Calculations with PBEsol in Quantum ESPRESSO locate the biaxial strain in the (0001) plane that brings the elastic constant C13 of ZnS (wurtzite) to 43.81 GPa, within 0.50 GPa. Results are available solely for 0, +1, +2 and +3 %.

The search starts at 0 %, with 46.91 GPa. A value above the target at the outermost setting leaves settings on one side only. The next, +1 %, yields 43.74 GPa. The target of 43.81 GPa is thus met within the tolerance.